## Formation energy across crystals of space group P2/m

Which of 14 crystals of space group P2/m gives a formation energy of -3.315 eV/atom? We accept results within 0.100 eV/atom. Calculations use r2SCAN in VASP 6.6.1, one candidate at a time. We already have mean nearest-neighbour distances for all candidates from earlier calculations. They are listed below.

```
candidate,mean nearest-neighbour distance (Å)
TiPdTe2S2,2.53
LiGa2Ag,2.74
TiNbMo4,2.71
Zr2TiMoN4,2.19
CoAu3Sn4,2.67
Si5Sn,2.39
Si3Sn,2.42
Y6ScInN8,2.39
PtSnTe4,2.80
TaNb2In,2.79
Hf3CN2,2.26
Ti3NbO8,1.97
Ge6SeS5,2.70
Hf3GeO8,1.99
```

In earlier results for crystals of space group P2/m, candidates whose mean nearest-neighbour distance is larger mostly have a formation energy that is higher. We rely on this when choosing.

1. We start with Hf3CN2. The result is -1.780 eV/atom.
2. Too high. We move to a smaller mean nearest-neighbour distance and try Ti3NbO8 (1.97 Å). The result is -3.232 eV/atom.

This crystal meets the target of -3.315 eV/atom within the tolerance. We stop here, after two runs.